The question here is at which share of N replaced by O the lattice parameter b of ZrNbN2 (Pmma) reaches 3.057 Å, within 0.001 Å. We answer it with PBEsol calculations in Quantum ESPRESSO 7.5. Runs can be done at 0, 6.25, 12.5 and 25 %, but not at any setting in between or beyond.

The search begins at 6.25 %, with a result of 3.050 Å. The value is below the target, but one run alone cannot tell us which way to move. A second run at 25 % gives 3.036 Å. That moved away from the target, so we turn around and try 0 %, which gives 3.057 Å. That falls close enough to 3.057 Å, and the search is done.